Goal: a density of states near the Fermi level of 0.483 states/eV per atom ± 0.001 states/eV per atom for NiAs2 (Pnnm), by varying the thickness of a film with (010) faces. Calculations: PBEsol, VASP 6.6.1. Runs can be made at 5.8, 8.6, 11.5 and 14.4 Å only.

The run at 11.5 Å comes out at 0.481 states/eV per atom. Too low, but which way to go is not yet known. At 14.4 Å: 0.425 states/eV per atom. The last step led away from the target. The other side, at 8.6 Å, gives 0.483 states/eV per atom. This lies within the tolerance. Done after three runs.

In order, the runs were as follows.

```
thickness (Å),DOS within 0.2 eV of the Fermi level (states/eV per atom)
11.5,0.481
14.4,0.425
8.6,0.483
```